It is to be determined at which pressure the lattice parameter a of TiRuBi2O6 (C2/m) is 5.777 Å, with a tolerance of 0.010 Å. PET-OMat-S calculations in UPET are used for this. For this question, results can be obtained at 0, 4, 8, 12 and 16 GPa only.

A first run was made at 0 GPa, giving 5.863 Å. With the value so far being too high, the search is moved towards 4 GPa, because pressure usually shortens the lattice parameters. This run gives 5.779 Å. As the target is reached within the tolerance, the search is stopped. Two runs were made in all.